## A shear modulus to order: choosing from crystals that contain boron

I had 13 crystals that contain boron and wanted one with a shear modulus of 32 GPa, give or take 7 GPa. Using PET-OMat-S in UPET 0.3.1, I calculated the shear modulus for one candidate after another.

Here is the mean nearest-neighbour distance of each candidate, as found in earlier calculations.

```
candidate,structure,mean nearest-neighbour distance (Å)
B8BiSb3As4,I-4m2,2.1668
AlB3N4,Amm2,1.6057
Al3GaB2N6,P31m,1.7148
ZrHf2BCN,Pm,2.3190
Al5Ga3B2As10,R3m,2.3604
WB4,Immm,1.8796
MnCoNi2B4,Pm,1.9584
FeCo2PdB4,Pm,1.9679
AlB2AsP2,I-4m2,2.0965
B2PN,Pmc2_1,1.6974
AlPd6BBi,P-6,2.4292
Ti2CrB2,P4/mbm,2.1254
GaBP2,R3m,2.0808
```

In earlier results for crystals that contain boron, a larger mean nearest-neighbour distance is mostly paired with a lower shear modulus. I used that pattern to decide which candidate to try.

First up is ZrHf2BCN, with a shear modulus of 153 GPa. The value is too high, so the next candidate has a larger mean nearest-neighbour distance: AlPd6BBi, at 2.4292 Å, giving 30 GPa. That value is what I was looking for, so the search ends with this crystal.